Among 16 crystals of space group P6/mmm, one is to be found whose density equals 8.644 g/cm³ within a tolerance of 0.400 g/cm³. The candidates are calculated one after another, with PBEsol in VASP.

Below, each candidate is listed together with its known mean atomic mass.

```
candidate  mean atomic mass (u)
CoBr                      69.42
BaSn5                    121.81
Cu2Te                     84.90
Al2Cu                     39.17
Au                       196.97
BeB2                      10.21
CO2                       14.67
Sb                       121.76
S                         32.06
TiB2                      23.16
Na                        22.99
CoSn                      88.82
WB2                       68.49
Cr                        52.00
FeB2                      25.82
YbGe2                    106.10
```

Earlier results for crystals of space group P6/mmm show that those with a higher mean atomic mass mostly have a higher density. This is used to guide the choice of the next candidate.

The first candidate is Na, and its density is found to be 1.017 g/cm³. This is too low, so a crystal with a higher mean atomic mass is taken next: YbGe2, whose mean atomic mass is 106.10 u. It gives 8.458 g/cm³. This crystal is therefore the one sought, and the search is ended.